The volume per atom of ZnHg3TeSe2S (Pm) should come to 28.922 Å³, within 0.060 Å³. I searched for the biaxial strain in the (001) plane that does this, using AM05 in SIESTA. We can only run it at -2, -1, 0, +1 and +2 %.

I began with a run at −2 %. It came out at 27.717 Å³.
We are too low at this point. It is known that stretching a crystal usually gives it more volume. That points to 0 %, which gives 28.350 Å³.
A linear estimate from the last two runs puts the target near +1.8 %. I used +2 %, the closest setting available. The result was 28.963 Å³.
This lies within the tolerance of the target. The search took three runs.